Tuning the volume per atom of In6SbAs2P3 (P31m) by biaxial strain in the (0001) plane

For In6SbAs2P3 (P31m), the question was at which biaxial strain in the (0001) plane its volume per atom would equal 29.02 Å³, to within 0.09 Å³. Runs with PBE in the unnamed code were made to answer it. The calculations were restricted to the settings -2, -1, 0, +1 and +2 %, and no other values were accessible.

Starting at +1 %, the first result was 29.47 Å³. The value so far was too high. Since stretching a crystal usually gives it more volume, the next run used 0 %, which gave 29.04 Å³. The search was therefore finished, having reached 29.02 Å³ within the tolerance.